At which biaxial strain in the (110) plane does the in-plane stress of Zn3Ni2Cu (P4/mmm) come to 1.8 GPa, within 0.5 GPa? This was answered with PBEsol calculations in GPAW 26.7.0. Runs were possible only at -2, -1, +1 and +2 %.

Run 1 was made at -2 % and gave -5.6 GPa. It is known that more stretching needs more tensile stress. Because the current value was too low, +1 % was chosen next. It gave 2.0 GPa. This was close enough to 1.8 GPa to end the search. In total it took two runs.